Calculations with MACE-MPA-0 in MACE are used to find at which share of Ga replaced by Al the lattice parameter a of ZnGa4CdO8 (C2/m) comes to 10.1155 Å, within 0.0100 Å. Runs could be performed at 0, 25, 50, 75 and 100 % and at no other settings.

To begin with, a run at 50 % gives 10.2682 Å. A second run at 100 % is needed, because the value is too high and one run does not reveal which way to move. It gives 10.1151 Å. The result falls within the tolerance, which concluded the search. An interpolation between the runs puts exactly 10.1155 Å at about 99.9 %.